# Searching over the biaxial strain in the (100) plane for a wanted mean nearest-neighbour distance in Al4CuRu (Cmmm)

At which biaxial strain in the (100) plane does the mean nearest-neighbour distance of Al4CuRu (Cmmm) reach 2.594 Å, within 0.002 Å? Calculations with SevenNet-l3i5 in SevenNet 0.13.0 should answer this. Calculations can be done at -1.5, -1, -0.5 and 0 % and at no other setting.

At 0 %, the result is 2.603 Å.

We are too high at the moment. Since stretching a crystal usually moves its atoms apart, -0.5 % is the sensible next step. It comes out at 2.594 Å. The search ends at -0.5 %, where 2.594 Å is close enough to 2.594 Å.